Which of 12 point defects in crystals that contain nickel has a substitution energy of 1.462 eV, within 0.050 eV? To find out, the substitution energy is calculated with PET-MAD-S 1.6 in UPET 0.3.1, one candidate at a time.

Previous calculations supply the starting point here, namely the change in volume per atom of each candidate:

```
candidate   crystal structure                      defect  change in volume (%)
MgNi2Sb               Heusler  Pb-doped, cell of 32 atoms                 0.767
NiSi2                fluorite  Sb-doped, cell of 24 atoms                 4.621
Ni3IrSi3Ge                 Pm  Ga-doped, cell of 32 atoms                 0.490
Hf6NiSb2                P-62m  In-doped, cell of 27 atoms                 0.125
YNi2Si2                I4/mmm  Al-doped, cell of 25 atoms                 0.994
Al5Ni2                   R-3m  Ge-doped, cell of 28 atoms                 0.111
NiS                 NiAs type  Se-doped, cell of 36 atoms                 0.864
LaNiAuSn2                Cmme  Sb-doped, cell of 30 atoms                 0.059
NiPtAs4                P2_1/c  Sn-doped, cell of 24 atoms                 1.523
Ni3Sn2S2                 R-3m  Se-doped, cell of 28 atoms                 0.905
HfNi2Si2               I4/mmm  Zn-doped, cell of 25 atoms                 0.649
ZnAl4Ni                  I422  Cd-doped, cell of 24 atoms                 2.908
```

For point defects in crystals that contain nickel, previous calculations show that those with a larger change in volume per atom usually also have a higher substitution energy, and the search makes use of this trend. The calculation begins with Al-doped YNi2Si2 and returns 0.754 eV. That is too low, so the next candidate should have a larger change in volume per atom: Cd-doped ZnAl4Ni, with 2.908 %. It gives 1.476 eV. That falls inside the tolerance, so this is the crystal the search set out to find.